Goal: a minimum direct gap of 1.55 eV, to within 0.10 eV. The candidates are 11 crystals of space group R3m. PBEsol+U calculations in VASP 6.6.1 are run for one at a time. Each crystal structure was first relaxed with PBE, then used in these calculations.

The mean atomic mass of each candidate is already known:

| candidate | mean atomic mass (u) |
|---|---|
| Mg2Zn3Te3Se2 | 78.5 |
| TiSnPb2O6 | 67.7 |
| ZnAlGaO4 | 32.3 |
| HfSnPb2O6 | 80.8 |
| Ca2Zn3Te3Se2 | 81.7 |
| Zn3Be2Te3Se2 | 75.5 |
| Zn3Cd4Te6Se | 106.5 |
| Zn3Cd2Te3Se2 | 96.2 |
| ZrSnPb2O6 | 72.0 |
| ScZnGaO4 | 34.9 |
| InGaZnO4 | 44.8 |

A rule from earlier results applies to crystals of space group R3m. Those with a higher mean atomic mass mostly have a smaller minimum direct gap. So the mean atomic mass guides the choice.

The first candidate is ZnAlGaO4. Its minimum direct gap comes out at 2.27 eV.

That is too high. So a crystal with a higher mean atomic mass comes next: InGaZnO4, whose mean atomic mass is 44.8 u. It gives 1.58 eV.

It meets the tolerance. This crystal is the answer, found after two runs.